To find which of 8 crystals of three elements reaches a maximum zone-centre phonon frequency without LO shift of 603.1 cm⁻¹ within 10.0 cm⁻¹, the maximum zone-centre phonon frequency without LO shift is calculated for one candidate after another with r2SCAN+D4 in VASP 6.6.1. The mean nearest-neighbour distance of each candidate is known from previous calculations:

```
candidate     structure  mean nearest-neighbour distance (Å)
GaInAs2           P-4m2                                 2.51
MgHgO2             P3m1                                 2.02
In2AsP            P-4m2                                 2.58
CsKS       half-Heusler                                 3.39
InB3Sb4           P-43m                                 2.40
GaInSb2           P-4m2                                 2.71
GaAlSb2           P-4m2                                 2.66
In2AsP             P3m1                                 2.57
```

In earlier results for crystals of three elements, the maximum zone-centre phonon frequency without LO shift is mostly lower when the mean nearest-neighbour distance is larger. This is used to choose the next candidate.

1. Starting with GaInSb2 gives a maximum zone-centre phonon frequency without LO shift of 205.7 cm⁻¹.
2. To bring the value up, MgHgO2 is taken next, with a smaller mean nearest-neighbour distance of 2.02 Å. It gives 600.9 cm⁻¹.

It matches the target of 603.1 cm⁻¹. Search complete after two runs.